The objective was a uniaxial stress of −1.7 GPa (tolerance 0.3 GPa) for Al3Ga3Sb2As3P (Cm), adjusted through the strain along [100] under uniaxial stress. Runs were done in VASP with r2SCAN. The available runs covered -3, -1.5, +1.5 and +3 %, and nothing in between or beyond.

A first calculation at +1.5 % returned 1.7 GPa. The last result was too high. The next setting, −1.5 %, was chosen on the side indicated by the fact that more stretching needs more tensile stress. It gave −1.7 GPa. The tolerance was met, and the search ended here.